**Finding the biaxial strain in the (0001) plane that gives Al2PN (P3m1) its wanted minimum optical phonon frequency**

For Al2PN (P3m1), we search for the biaxial strain in the (0001) plane that yields a minimum optical phonon frequency of 149 cm⁻¹ within 1 cm⁻¹, running PET-OMat-S calculations in UPET. Only the settings -2.4, -1.2, 0, +1.2 and +2.4 % enter the calculations, so the answer must come from among them.

The first run, at -2.4 %, gives 174 cm⁻¹. With the first run at the edge of the range and its value too high, every remaining candidate lies on one side. The search turns to 0 % and obtains 149 cm⁻¹. The value now falls within the tolerance, which ends the search after two runs.